**Finding the strain along a shortest lattice vector under uniaxial stress that gives B2PN (single layer) the wanted ionisation energy**

The aim is to locate the strain along a shortest lattice vector under uniaxial stress for which B2PN (single layer) has an ionisation energy of 5.21 eV, accurate to 0.03 eV, and Quantum ESPRESSO calculations at the PBE level serve this purpose. In practice this question can only be addressed at -1.6, -0.8, 0, +0.8 and +1.6 %, since these are the only settings at which runs are possible.

The opening run is made at -1.6 % and returns 4.61 eV. A value that is too low at the very end of the range leaves only the settings on one side to be tried, and the search accordingly moved to -0.8 %, where the result was 4.77 eV. A linear estimate based on the two latest runs gives roughly +1.40 %, and the calculation at the closest available setting, +1.6 %, returns 5.20 eV. This value is within the tolerance of the target, so no further runs were needed, and the search was complete after three runs.